Dependence of the density of Si3Ge2Sn (P3m1) on biaxial strain in the (0001) plane

For Si3Ge2Sn (P3m1), the biaxial strain in the (0001) plane was sought at which the density equalled 4.07 g/cm³ to within 0.01 g/cm³. The density was calculated with r2SCAN using GPAW 26.7.0. Runs were possible only at the following settings: -0.5, 0, +0.5 and +1 %.

The first run, at 0 %, gave 4.14 g/cm³. The current value was too high, and because stretching a crystal usually lowers its density, the search turned to the side this implied. At +0.5 % the result was 4.11 g/cm³. A linear estimate put the target at approximately +1.17 %. The closest setting that could be used was +1 %, where the result was 4.07 g/cm³. This value satisfied the tolerance set for the target, and the search finished after three runs in total.